I look among 10 crystals of space group P-4 that contain sulfur for one with a density of 4.20 g/cm³ within 0.10 g/cm³, calculating each candidate in turn with PBEsol in VASP.

The table gives the known mean atomic mass of each candidate.

| candidate | mean atomic mass (u) |
|---|---|
| AlCuSeS | 50.39 |
| Mg5Cd3S8 | 44.70 |
| NaLi3Ga4S8 | 36.20 |
| InCuSeS | 72.35 |
| ZnHgSiSe2S2 | 73.73 |
| GaCuSeS | 61.08 |
| ZrSnSe2S2 | 72.00 |
| Ti3SnS8 | 43.23 |
| CuBSeS | 46.35 |
| Na6AsPS8 | 31.27 |

My choice was guided by earlier results for crystals of space group P-4 that contain sulfur. In these, a higher mean atomic mass mostly comes with a higher density.

1. Starting with GaCuSeS, I obtain a density of 5.11 g/cm³.
2. That is too high, so I take a crystal with a lower mean atomic mass next: AlCuSeS, with 50.39 u. It gives 4.26 g/cm³.

This crystal meets the target of 4.20 g/cm³, which ends the search.